For Sb2Te3 (C2/m), the pressure is changed until the volume per atom is 29.59 Å³, within 0.10 Å³. All runs are done with PBE+D3(BJ) in VASP. Only the values 0, 1, 2 and 4 GPa can be sampled in the calculations.

At 4 GPa, the first run gives 28.00 Å³. The last value was too low. It is known that pressure lowers the volume per atom. This points to 1 GPa as the next setting. The run gave 29.96 Å³. A straight line through the last two runs reaches the target at about 1.6 GPa. The nearest available setting is 2 GPa, which gives 29.25 Å³. We found no setting that fits. 1 GPa and 2 GPa are neighbouring settings, and their results bracket the target of 29.59 Å³. Both fall outside the tolerance. 2 GPa gives the closest value, 29.25 Å³. A straight line between the two results meets the target at about 1.5 GPa.